The mean nearest-neighbour distance of Mn (bcc) should come to 2.370 Å, within 0.001 Å. Calculations in VASP 6.6.1 with PBEsol show at which pressure this happens. Runs are possible only at 0, 3, 6 and 9 GPa.

The first try uses 0 GPa and yields 2.388 Å.

The value so far is too high. Since pressure usually brings the atoms closer together, the next run uses 3 GPa. It gives 2.379 Å.

A straight line through the last two runs reaches the target near 6.0 GPa. The nearest available setting is 6 GPa, which gives 2.370 Å.

This lies within the tolerance, so the search ends after three runs.